At which strain along [0001] under uniaxial stress does the band gap of TeSeO6 (R-3) come to 3.084 eV? The tolerance is 0.020 eV. To answer this, I ran evGW0@r2SCAN calculations in VASP. The structures used here come from an earlier relaxation with r2SCAN. The calculations can only be done at -1.2, 0, +1.2 and +2.4 %.

I started at 0 %. This gives 2.976 eV.

This is too low. One result is not enough to tell which way to change the setting. I therefore tried +1.2 %, which gives 2.860 eV.

Following a straight line through the last two points, the target lies near -1.1 %. The next run is therefore at -1.2 %. It gives 3.083 eV.

This is within the tolerance. The search is complete.